Target: a lattice parameter a of 4.177 Å ± 0.009 Å for GaIn2As3 (Imm2). Setting varied: share of In replaced by Al. Method: PBEsol, run in VASP 6.6.1. Only the settings 0, 25, 50, 75 and 100 % are available for runs.

First run: 25 %, giving 4.149 Å. Since the value is too low and the direction is not yet known, the next run is at 75 %. It gives 4.058 Å. The last two runs give a linear estimate of about 10 %. At 0 %, the nearest available setting, the result is 4.194 Å. The search ends without a match. Between 0 % and 25 % the result passes through 4.177 Å, but neither run falls within the tolerance. 0 % comes closest with 4.194 Å, and a straight line between the two results suggests about 9 %.

All runs described above, in the order they were made:

| share replaced (%) | a (Å) |
|---|---|
| 25 | 4.149 |
| 75 | 4.058 |
| 0 | 4.194 |